For ZnNiSn2 (P-3m1), the mean nearest-neighbour distance is to be brought to 2.528 Å, within 0.001 Å, by choice of thickness of a film with (10-10) faces. Each run is a calculation with PBEsol in VASP 6.6.1. Admissible settings: 3.6, 7.2, 10.8 and 14.4 Å. No intermediate values can be computed.

The search begins at 3.6 Å, where the value is 2.516 Å.

The first run, made at the end of the available range, gave too low a value. This leaves the settings on one side only. Of these, 10.8 Å is next, and it yields 2.527 Å. The deviation from the target 2.528 Å is within the tolerance. The search ends here.